The aim is to find the biaxial strain in the (001) plane at which the volume per atom of Li3AsO4 (Pmn2_1) reaches 10.677 Å³, within 0.010 Å³. Calculations with PET-OMAD-S in UPET answer this. Runs were possible only at the settings 0, +0.5, +1 and +1.5 %.

We begin at 0 %. The result is 10.558 Å³.
The value obtained so far is too low. Since stretching a crystal usually gives it more volume, the search moves to +0.5 %. This run gives 10.632 Å³.
A linear estimate from the last two points puts the target near +0.80 %. We run at +1 %, the closest setting available. The result is 10.705 Å³.
The target of 10.677 Å³ is not reached within the tolerance by any available setting. It lies between the results of the neighbouring settings +0.5 % and +1 %. The nearer result is 10.705 Å³, obtained with +1 %. A linear estimate places the target at about +0.81 %.